For InAlN2 (P3m1), we search for the biaxial strain in the (0001) plane that yields a mean nearest-neighbour distance of 1.9603 Å, allowing a deviation of 0.0010 Å. Each trial is a calculation with PBEsol in Quantum ESPRESSO. In answering it, we can draw only on calculations at -1.6, -0.8, 0, +0.8 and +1.6 %, the settings at which runs are possible.

The first run, at 0 %, gives 1.9543 Å.

The result up to this point is too low. It is known that stretching a crystal usually moves its atoms apart, so the setting has to be shifted accordingly, and with +0.8 % the calculation gives 1.9598 Å.

This lies within the tolerance of the target, so the search ends here.